This study searches among 12 point defects in crystals that contain gallium for one with a change in volume per atom of −1.96 %, to within 0.10 %, calculating candidates one by one with PBEsol in GPAW 26.7.0. For each candidate, the distance to the site's neighbours has been computed before. The following table lists these values.

| candidate | crystal structure | defect | mean distance to neighbours (Å) |
|---|---|---|---|
| GaIn2Te2Se | P3m1 | Ge-doped, cell of 24 atoms | 2.889 |
| Be4GaRe | F-43m | Al-doped, cell of 24 atoms | 2.591 |
| Al4GaAs5 | Imm2 | S-doped, cell of 30 atoms | 2.458 |
| GaCuSe2 | I-42d | Si-doped, cell of 32 atoms | 2.441 |
| Hf5Ga3 | P6_3/mcm | 8.33% Ge | 2.935 |
| Ga3Sb2As | P3m1 | Zn-doped, cell of 24 atoms | 2.525 |
| Ga3AlAs4 | Pm | Fe-doped, cell of 32 atoms | 2.394 |
| Ga5AsP4 | Imm2 | 20% Si | 2.277 |
| Ga4Sb3As | I-42m | Se-doped, cell of 32 atoms | 2.589 |
| LiGaSe2 | P-4m2 | Co-doped, cell of 32 atoms | 2.358 |
| GaAlAs2 | P3m1 | Hg-doped, −0.8% biaxial strain in the (0001) plane, cell of 36 atoms | 2.582 |
| Ga3In2Sb5 | Imm2 | 10% Ge | 2.479 |

Previous work on point defects in crystals that contain gallium indicates that a larger distance to the site's neighbours usually accompanies a larger change in volume per atom. This relation helps decide which candidate to try next.

The first calculation, for Ge-doped GaIn2Te2Se, yields a change in volume per atom of 0.16 %. Since the last result is too high, Zn-doped Ga3Sb2As is chosen next for its smaller distance to the site's neighbours of 2.525 Å. The calculation gives −0.82 %. The result lies above the target, so the next choice is Co-doped LiGaSe2, with a smaller distance to the site's neighbours of 2.358 Å. This gives −0.87 %. To bring the value down toward the target, we move to a smaller distance to the site's neighbours with Ga5AsP4 with 20% Si, whose distance to the site's neighbours is 2.277 Å. Its result is −2.50 %. What the results and the search rule suggest is a crystal with a distance to the site's neighbours from 2.277 Å to 2.358 Å. No candidate that has not yet been tried lies in that interval. The search is therefore closed after four runs without a match, and the closest value reached was that of Ga5AsP4 with 20% Si, at −2.50 %.